Tuning the volume per atom of SiGe5N8 (Pm) by strain along [001] under uniaxial stress

Target: a volume per atom of 12.42 Å³ for SiGe5N8 (Pm), within 0.01 Å³. Setting varied: strain along [001] under uniaxial stress. Method: PET-OMat-S in UPET 0.3.1. For this question, the choice is limited to -0.75, 0, +0.75 and +1.5 %, since those are the only settings at which runs are possible.

Starting at 0 %, we obtain 12.34 Å³. At this point the result is too low. It is known that stretching a crystal usually gives it more volume. Following that, the next run uses +0.75 %, and the value there is 12.38 Å³.

Drawing a straight line through the last two results, the target falls at about +1.50 %. The nearest setting we can use is +1.5 %. It gives 12.42 Å³. This is acceptably close to the target of 12.42 Å³, so the search is complete.